## Tuning the mean nearest-neighbour distance of AlBAs2 (R3m) by biaxial strain in the (0001) plane

The biaxial strain in the (0001) plane giving a mean nearest-neighbour distance of 2.1937 Å ± 0.0009 Å for AlBAs2 (R3m) is sought. Runs are made with PBE in GPAW 26.7.0. Only the settings -2.25, -1.5, -0.75 and 0 % are available for calculation.

A first run at 0 % gives 2.1991 Å. Result so far: too high. It is known that stretching a crystal usually moves its atoms apart. Accordingly, -1.5 % was run next and gave 2.1874 Å. The last two runs, joined by a straight line, put the target near -0.69 %. At -0.75 %, the nearest available setting, 2.1932 Å is obtained. The result lies within the tolerance of the target, so the search was ended after three runs.

The runs are summarised in the following table, in order of execution.

| strain (%) | mean nearest-neighbour distance (Å) |
|---|---|
| 0 | 2.1991 |
| -1.5 | 2.1874 |
| -0.75 | 2.1932 |